# Finding a crystal with a given mean nearest-neighbour distance among crystals that contain gallium

This section searches 15 crystals that contain gallium for one with a mean nearest-neighbour distance of 2.438 Å, to within 0.030 Å. Candidates are calculated one at a time with PBEsol in VASP.

For all candidates the mean atomic mass is available in advance, as shown below.

| candidate | structure | mean atomic mass (u) |
|---|---|---|
| Ga2In3N5 | Cm | 55.39 |
| GaIn6P7 | R3m | 69.68 |
| Zr3Nb3Ga2 | Pmm2 | 86.48 |
| BaMgGa3 | I-4m2 | 74.16 |
| AlGa2In2AsP4 | Cm | 59.49 |
| HfGaAs2F | P-6m2 | 83.41 |
| TiGaSb | Fdd2 | 79.78 |
| GaBSbAs | Pmm2 | 69.30 |
| Mn3GaCo4 | I4/mmm | 58.78 |
| ScZnGaO4 | Imma | 34.87 |
| ScHfGa4 | Pmmm | 83.72 |
| Al2Ga2P3Cl3 | C2 | 39.27 |
| YAlGa2N4 | P-42m | 38.92 |
| Al2GaInO6 | P-3m1 | 33.45 |
| GaCu2Ir | Heusler | 97.26 |

Earlier results suggest a useful rule for crystals that contain gallium: where the mean atomic mass is higher, the mean nearest-neighbour distance is mostly larger as well. The search followed this rule in choosing candidates.

Starting with TiGaSb, the calculated mean nearest-neighbour distance is 2.732 Å. This is too high, so a crystal with a lower mean atomic mass is tried next: Mn3GaCo4, whose mean atomic mass is 58.78 u. It gives 2.423 Å. Since this lies within the tolerance, the crystal in question is the one sought, and the search stops after two runs.